## The biaxial strain in the (001) plane that gives Mg3Ag13 (P4mm) a chosen mean nearest-neighbour distance

The task is to find a biaxial strain in the (001) plane for Mg3Ag13 (P4mm). At that biaxial strain in the (001) plane, the mean nearest-neighbour distance should be 2.7921 Å, within 0.0040 Å. Calculations with PET-OMAD-S in UPET 0.3.1 answer this. The settings at which a calculation may be performed are restricted to -3, -2, -1 and 0 %.

The search begins at 0 %. There the value is 2.8654 Å.

So far the result was too high. It is known that stretching a crystal usually moves its atoms apart. That pointed to -1 % as the next setting. The run gave 2.8485 Å.

The last step went the right way but not far enough. So the next run is further on, at -2 %. It gives 2.8197 Å.

A straight line through the last two runs reaches the target at about -3.0 %. The nearest available setting is -3 %. It gives 2.7909 Å.

The target is met within the tolerance. That ends the search after four runs.